The task is to find the strain along [100] under uniaxial stress at which HfTiN (Cmmm) has a density of 9.842 g/cm³, allowing a deviation of 0.005 g/cm³. To do so, we perform calculations with PBEsol in VASP 6.6.1. It should be kept in mind that runs are possible at -1.5, -1, -0.5 and 0 % and at no other settings.

Our starting point is -1.5 %, which gives 9.938 g/cm³. The value so far is too high. We know that stretching a crystal usually lowers its density, so the next setting to try is -0.5 %. It gives 9.875 g/cm³. Assuming a straight line through the two most recent points, we expect the target at about +0.02 %. The run at 0 %, the nearest available setting, gives 9.844 g/cm³. Since this value is close enough to the target of 9.842 g/cm³, the search is complete. It took three runs.